To find out which pressure brought the lattice parameter a of Mg2Pb (antifluorite) to 6.812 Å (within 0.020 Å), I did a series of calculations in ABINIT with PBE. Only the settings 0, 2, 4 and 8 GPa were available for runs, so I could not check anything in between.

The first run, at 0 GPa, gave 6.925 Å. The result so far was too high, and pressure usually shortens the lattice parameters. That pointed to 2 GPa as the next setting, which gave 6.805 Å. That was within the tolerance of the target, so the search stopped there.